At which share of Al replaced by In does the Poisson's ratio of Al2S3 (R-3c) come to 0.3585, within 0.0030? Calculations with MACE-MPA-0 in MACE 0.3.16 are used to answer this. Calculations are available only at the following settings: 0, 25, 50, 75 and 100 %.

The first setting tried is 50 %, and the value there is 0.3266. The value is too low. As a single run gives no direction, a second is made at 0 %, giving 0.2905. Drawing a straight line through the last two results gives about 94 % for the target. The run is made at 100 %, the nearest available setting, and yields 0.3677. The target lies between the results at 50 % and 100 %, so the next run is at 75 %, between the two. It gives 0.3511. Between the adjacent settings 75 % and 100 % the result passes through the target of 0.3585, but neither value is within the tolerance, so no setting is found. Of the two, 75 % comes closest, at 0.3511. By linear interpolation the target corresponds to approximately 86 %.